Which of 8 crystals that contain calcium has a density of states near the Fermi level of 0.27 states/eV per atom, within 0.01 states/eV per atom? To answer this, the density of states near the Fermi level was calculated one candidate at a time using BLYP in SIESTA. For each of the candidates, the mean nearest-neighbour distance had already been calculated previously, and the values are listed below.

| candidate | mean nearest-neighbour distance (Å) |
|---|---|
| Ca3MgO (Pm-3m) | 2.7090 |
| CaZrBi2 (R-3m) | 3.1336 |
| Ca2LaNbO6 (P4/mmm) | 2.2836 |
| CaZrP2 (R-3m) | 2.7668 |
| Ca2TaBiO6 (P4/mmm) | 2.2479 |
| Ca2NbBiO6 (P4/mmm) | 2.2617 |
| CaZrAs2 (R-3m) | 2.8520 |
| CaZrSb2 (R-3m) | 3.0603 |

Previous results for crystals that contain calcium reveal a tendency for a larger mean nearest-neighbour distance to accompany a higher density of states near the Fermi level, and the candidates were chosen with this in mind. I started with CaZrSb2, and its density of states near the Fermi level comes out as 0.23 states/eV per atom. Since the result is too low, I chose a crystal with a larger mean nearest-neighbour distance next, namely CaZrBi2 (3.1336 Å), and it gives 0.27 states/eV per atom. This value is sufficiently close to the target, so this crystal is the one the search was aiming for.